# Looking for the right maximum atomic spin moment among films that contain palladium

Which of 13 films that contain palladium has a maximum atomic spin moment of 4.2 μB, within 0.1 μB? Calculations with r2SCAN in the unnamed plane-wave code, one candidate at a time, can find out. Structural relaxation was done beforehand, with PBE. Each candidate's density of states near the Fermi level has been calculated before, and the values are listed below.

\begin{tabular}{lrrr}
\hline
candidate & crystal structure & film & DOS within 0.2 eV of the Fermi level (states/eV per atom) \\
\hline
MnZnPd4(010) & P2\_1/m & 4.1 Å & 0.378 \\
Ni2Pd(11-20) & P-3m1 & 6.6 Å & 0.979 \\
CoPd(100) & C2/m & 17.4 Å & 0.854 \\
Fe6CoPd(010) & – & 8 Å, Pd at the surface & 0.718 \\
NiPd5(10-10) & P-3m1 & 9.6 Å & 1.046 \\
Ni2PdPt(110) & Pmmm & 6.5 Å & 0.737 \\
NiPd(10-11) & R-3m & 7.0 Å & 0.905 \\
MnCo2Pd(110) & P4mm & 7.8 Å & 0.603 \\
FeCoPd2(110) & Pmmm & 4.4 Å & 0.527 \\
VNi2Pd2Si2Ge(010) & – & 12 Å, V at the surface & 0.470 \\
Ti3Ag2PdGe3(10-10) & – & 12 Å, Pd at the surface & 0.492 \\
Ni4Pd(10-11) & R-3m & 4.5 Å & 0.851 \\
Fe3CoPd(0001) & – & 8 Å, Pd at the surface & 0.675 \\
\hline
\end{tabular}

Earlier results for films that contain palladium show that those with a higher density of states near the Fermi level mostly have a smaller maximum atomic spin moment, which helps guide the choice.

The search starts with Ni2Pd(11-20), which gives 1.0 μB.

To bring the value up, a crystal with a lower density of states near the Fermi level is chosen: Ti3Ag2PdGe3(10-10), at 0.492 states/eV per atom. It gives 0.9 μB.

The rule of thumb fails for Ti3Ag2PdGe3(10-10), whose result moves away from the target. Something besides density of states near the Fermi level matters, so more candidates follow. Since the value is below the target, MnZnPd4(010) follows, its density of states near the Fermi level of 0.378 states/eV per atom being lower. It returns 4.3 μB.

That matches the target of 4.2 μB, so this crystal is the one sought.